For MoP (WC type), the strain along [1-100] under uniaxial stress giving a transverse strain of -0.18 % (within 0.04 %) is determined by a series of LDA runs in CP2K. No settings other than -1.5, -0.75, +0.75 and +1.5 % were considered in the runs.

The first calculation, at +1.5 %, results in -0.36 %.

So far the value is too low. -0.75 % is tried next, since a crystal that is stretched in one direction usually shrinks across it. It gives 0.19 %.

The target is estimated at about +0.76 % by a straight line through the last two points. A run at +0.75 %, the nearest available setting, gives -0.18 %.

The target of -0.18 % is met within the tolerance, and the search is stopped.